## Band gap across crystals of three elements: locating a match

Task: among 12 crystals of three elements, find one with a band gap of 2.14 eV, within 0.10 eV. The band gap is calculated one candidate at a time with revPBE+D3(BJ) in Quantum ESPRESSO. Before these calculations, all structures had been relaxed with PBE.

Each candidate comes with a known mean atomic mass, as follows:

```
candidate  structure  mean atomic mass (u)
Mg6Te5Se        P3m1                  71.9
Li6AlIn5        P3m1                  53.6
Cu2SeS          P3m1                  59.5
AlGa5N6           Cm                  38.3
GaAl3N4       P6_3mc                  25.8
Al3As2P        I-4m2                  43.6
Zn2SeS          P3m1                  60.4
SiGeO4          P6_3                  27.5
ZnCd3Te4          Cm                 114.1
Si5GeN8         R-3m                  23.2
MgSnO3           R-3                  38.2
ZnCd3S4           Cm                  66.4
```

Earlier results for crystals of three elements show that a higher mean atomic mass mostly goes with a smaller band gap. This guides the choice. Starting with ZnCd3S4 gives 1.34 eV. Below target, so Li6AlIn5 is chosen for its lower mean atomic mass of 53.6 u. It yields 0.00 eV. The rule of thumb fails for Li6AlIn5, whose result drifted from the target. More than mean atomic mass is at work. To bring the value up, the next candidate has a lower mean atomic mass: Si5GeN8 (23.2 u). It returns 2.47 eV. A straight line through the last two results puts the target at a mean atomic mass of about 27.3 u. Closest among those left is SiGeO4 (27.5 u), which gives 4.37 eV. Against the tendency, SiGeO4 landed further from the target. Clearly mean atomic mass alone does not decide. To bring the value down, the next candidate has a higher mean atomic mass: Al3As2P (43.6 u). It returns 1.55 eV. Linear estimate from the last two results: a mean atomic mass near 40.2 u. Of the remaining candidates, AlGa5N6, at 38.3 u, comes nearest. Result: 2.17 eV. Done in six runs: this crystal is the one that was looked for.